## Matching a required maximum zone-centre phonon frequency without LO shift within crystals of three elements

The maximum zone-centre phonon frequency without LO shift of 8 crystals of three elements is calculated one candidate at a time, with LDA in SIESTA 5.4.2, until one reaches 656.9 cm⁻¹ within 10.0 cm⁻¹.

Values of the mean nearest-neighbour distance, taken from earlier calculations, are listed for all candidates.

```json
[
  {"candidate": "SrTiO3", "structure": "cubic perovskite", "mean nearest-neighbour distance (Å)": 2.09},
  {"candidate": "CuAuSn", "structure": "I4/mmm", "mean nearest-neighbour distance (Å)": 2.65},
  {"candidate": "Zn7SeS6", "structure": "Imm2", "mean nearest-neighbour distance (Å)": 2.30},
  {"candidate": "TaNbP2", "structure": "Imm2", "mean nearest-neighbour distance (Å)": 2.50},
  {"candidate": "Mg2BiBr", "structure": "R3m", "mean nearest-neighbour distance (Å)": 2.78},
  {"candidate": "CsNa2P", "structure": "Heusler", "mean nearest-neighbour distance (Å)": 3.21},
  {"candidate": "ScInO3", "structure": "P6_3/mmc", "mean nearest-neighbour distance (Å)": 2.06},
  {"candidate": "AlCuIr", "structure": "half-Heusler", "mean nearest-neighbour distance (Å)": 2.42}
]
```

The choice is guided by earlier results for crystals of three elements: a larger mean nearest-neighbour distance usually comes with a lower maximum zone-centre phonon frequency without LO shift.

Starting with CsNa2P gives a maximum zone-centre phonon frequency without LO shift of 150.7 cm⁻¹.

The value lies below the target, so SrTiO3 is chosen for its smaller mean nearest-neighbour distance, 2.09 Å. It yields 565.0 cm⁻¹.

The value falls short of the target, so the next candidate has a smaller mean nearest-neighbour distance. ScInO3, at 2.06 Å, gives 662.1 cm⁻¹.

The result is within the tolerance. This crystal is the one sought, found after three runs.